### Finding the biaxial strain in the (0001) plane that gives KYS2 (R-3m) a target mean nearest-neighbour distance

For KYS2 (R-3m), we look for the biaxial strain in the (0001) plane giving a mean nearest-neighbour distance of 2.851 Å, accepting results within 0.002 Å. The calculations use PBEsol in VASP. No intermediate settings are available, as runs are limited to -1.5, -0.75, 0, +0.75 and +1.5 %.

Starting at 0 % gives a value of 2.841 Å.

At this point the result is too low. It is known that stretching a crystal usually moves its atoms apart, so the search moves to +0.75 %, obtaining 2.850 Å.

This meets the target of 2.851 Å within the tolerance, which concludes the search.